We look among 10 crystals that contain zinc for one with a minimum direct gap of 1.9 eV, to within 0.1 eV. Each candidate is calculated separately with BLYP in SIESTA. Keep in mind that the geometries come from an earlier relaxation with r2SCAN. Each candidate's mean atomic mass is known beforehand and appears in the table below.

<table>
<tr><th>candidate</th><th>mean atomic mass (u)</th></tr>
<tr><td>MgZnCdO3 (P2_1/m)</td><td>41.7</td></tr>
<tr><td>Mg2Zn3O5 (Imm2)</td><td>32.5</td></tr>
<tr><td>ZnMoO4 (I4_1/a)</td><td>37.6</td></tr>
<tr><td>Mg4Zn3O7 (R3m)</td><td>29.0</td></tr>
<tr><td>Mg2ZnO3 (P6_3mc)</td><td>27.0</td></tr>
<tr><td>MgZn3CdSe5 (Imm2)</td><td>72.8</td></tr>
<tr><td>MgZnCd2S4 (P3m1)</td><td>55.3</td></tr>
<tr><td>TaZn2N3 (Cmc2_1)</td><td>59.0</td></tr>
<tr><td>VZn2N3 (Cmc2_1)</td><td>37.3</td></tr>
<tr><td>Zn2PN3 (Cmc2_1)</td><td>34.0</td></tr>
</table>

We rely on a trend seen earlier for crystals that contain zinc: where the mean atomic mass is higher, the minimum direct gap is mostly smaller. This helps decide which candidate comes next.

The first candidate is Mg4Zn3O7, and its minimum direct gap comes out at 2.6 eV. Too high. We move to a crystal with a higher mean atomic mass, namely MgZnCdO3 (41.7 u), which gives 1.3 eV. The last two results, joined by a straight line, indicate a mean atomic mass of about 35.8 u. The next candidate is therefore VZn2N3, whose mean atomic mass of 37.3 u is closest, and the calculation gives 1.5 eV. The result falls short, so we pick Mg2Zn3O5, with a lower mean atomic mass of 32.5 u. Its result is 1.9 eV. This crystal falls within the tolerance of the target, so the search ends with it.